YB2 (P6/mmm): finding the share of Y replaced by Hf that gives a chosen mean nearest-neighbour distance

At which share of Y replaced by Hf does the mean nearest-neighbour distance of YB2 (P6/mmm) come to 2.153 Å, within 0.006 Å? I answered this with PET-OMAD-S calculations in UPET. The settings are limited to 0, 33.3, 66.7 and 100 %, so any run has to use one of them.

I began with a run at 100 % and got 2.037 Å. Starting from the extreme setting gave a result below the target, so there was only one direction left to go. I moved to 33.3 %, and the result was 2.086 Å. Since the last step helped but fell short, I moved on to 0 %, which gave 2.156 Å. Since this lies within the tolerance, no further runs were needed. The search took three runs in total. By interpolating between the runs, I place the exact target of 2.153 Å at about 1.4 %.